# Finding the biaxial strain in the (100) plane that gives Sb4Te5Se (Cm) a chosen minimum direct gap

The target is a minimum direct gap of 0.46 eV for Sb4Te5Se (Cm), within 0.01 eV, and the variable to adjust is the biaxial strain in the (100) plane. Each run was a calculation with HSE06@PBE in GPAW. All structures had first been relaxed with r2SCAN+D3(BJ), and these relaxed structures were then used for the calculations. It should be said that runs could only be carried out at 0, +1, +2 and +3 %, and no intermediate settings were considered.

The first run, at +2 %, gives 0.44 eV. This is too low, and one run does not show which way to go, so a second run was made at +3 %. It gives 0.46 eV. As this falls within the tolerance, no further runs were needed.